Among 15 crystals that contain aluminium, we look for an effective hole mass of 0.41 mₑ within 0.10 mₑ. Candidates are run one after another, with rSCAN in VASP 6.6.1. Before the calculations, the structures were relaxed with PBE. The table lists the band gap of each candidate from earlier calculations.

```
candidate    structure  band gap (eV)
AlGa4As4P           Cm           1.16
Al3Ga2Sb4As       Imm2           0.68
ScAl3O6             Pm           3.48
Al2Ga6P7N           Pm           1.04
VAl3O6              R3           0.85
Al2SiO5           Pnma           5.64
AlGa3O6             Cm           3.04
GaAlSb2             Cm           0.81
Al2SbAs            R3m           0.78
Al3InP4           P3m1           1.80
LaLuAl2O6       P4/mmm           3.71
Al3GaO6             Pm           3.81
Al4Sb3As          P3m1           0.56
Al3In2Sb4As       Imm2           0.71
Al5Sb4P            R3m           0.52
```

We use a trend from earlier results for crystals that contain aluminium: where the band gap is larger, the effective hole mass is mostly larger.

1. The first candidate is ScAl3O6. Its effective hole mass comes out as 2.37 mₑ.
2. Since the result is too high, the next candidate has a smaller band gap: Al3InP4, at 1.80 eV, giving 0.39 mₑ.

That is the crystal we were after. The search ends.